At which share of In replaced by Al does the band gap of GaIn3TeSe3 (Cm) come to 0.869 eV, within 0.040 eV? I answered this with calculations using HSEsol in VASP. The structures used here are those obtained from an earlier relaxation with PBE+D3(BJ). Only 0, 33.3, 66.7 and 100 % can be used as settings.

A first run at 66.7 % results in 1.561 eV. The first result exceeds the target. To find out which way to go, I made a second run at 100 % and obtained 1.622 eV. The last step went in the wrong direction, so I moved to the other side, to 33.3 %. It gives 1.280 eV. Since the last step did not go far enough, I moved on to 0 % and obtained 0.887 eV. That is close enough to the target of 0.869 eV, and no further runs were needed.

The table below lists all runs described above, in the order in which I carried them out.

| share replaced (%) | band gap (eV) |
|---|---|
| 66.7 | 1.561 |
| 100 | 1.622 |
| 33.3 | 1.280 |
| 0 | 0.887 |